# Locating a chosen band gap among crystals that contain sodium

Which of 10 crystals that contain sodium reaches a band gap of 2.77 eV, within 0.20 eV? We answer by computing candidates in turn with r2SCAN in GPAW 26.7.0.

Earlier calculations give the mean nearest-neighbour distance of each candidate, as listed below.

| candidate | mean nearest-neighbour distance (Å) |
|---|---|
| Na3Au (Fm-3m) | 3.14 |
| NaTlO2 (R-3m) | 2.34 |
| Na3TlF6 (Fm-3m) | 2.32 |
| Na3ClO (Pm-3m) | 2.42 |
| NaNO3 (R-3c) | 1.48 |
| NaCu4Se3 (P4/mmm) | 2.55 |
| Na3Hg (Fm-3m) | 3.31 |
| Na2Mg2SbP (Cm) | 2.72 |
| NaCSN (R3m) | 1.64 |
| Cs2NaAlH6 (Fm-3m) | 2.12 |

Previous results on crystals that contain sodium indicate that the band gap is mostly smaller where the mean nearest-neighbour distance is larger. The search relies on this trend. We start with Na2Mg2SbP, which gives 0.85 eV. The result undershoots. A smaller mean nearest-neighbour distance should help, so we take Cs2NaAlH6 (2.12 Å). It returns 2.74 eV. With this result inside the tolerance, the search identifies this crystal and stops.